The question is which strain along [001] under uniaxial stress brings the mean nearest-neighbour distance of GaInTl2Se4 (I-42m) to 2.7513 Å, within 0.0010 Å. Calculations with SevenNet-0 in SevenNet answer it. Runs are possible only at 0, +1.5, +3 and +4.5 %.

Run one is at +1.5 %. It gives 2.7375 Å.

So far the result is too low. Since stretching a crystal usually moves its atoms apart, the next setting is +4.5 %. It gave 2.7511 Å.

The result lies within the tolerance. No further runs are needed.